### A hunt through crystals of three elements for a given density

The task: find, among 12 crystals of three elements, a crystal whose density comes within 0.100 g/cm³ of 5.462 g/cm³. SIESTA 5.4.2 computes one candidate after the other with revPBE+D3.

Below, each candidate appears with its known mean atomic mass.

| candidate | structure | mean atomic mass (u) |
|---|---|---|
| BiSb3Se6 | R3m | 105 |
| GaIn3As4 | P-43m | 89 |
| MgSiN2 | I-42d | 20 |
| NaInO2 | R-3m | 42 |
| ZnPbTe2 | P-4m2 | 132 |
| RbLuSe2 | R-3m | 105 |
| Zn3CdTe4 | Pm | 102 |
| Na2CO3 | C2/m | 18 |
| InCuSe2 | I-42d | 84 |
| Cu2SnS3 | Cc | 57 |
| In4GeO8 | C2/m | 51 |
| Zn3HgSe4 | P-43m | 89 |

Earlier results for crystals of three elements show that those with a higher mean atomic mass mostly have a higher density as well. This trend guides the choice of candidates.

In4GeO8 goes first, with a density of 6.158 g/cm³. Too high. We turn to MgSiN2, whose mean atomic mass is lower at 20 u, and obtain 3.113 g/cm³. Drawing a straight line through the latest two points, we expect the target at a mean atomic mass of about 44 u. NaInO2, with 42 u, is the nearest choice and returns 5.394 g/cm³. This crystal fits the target, and the search finishes after three runs.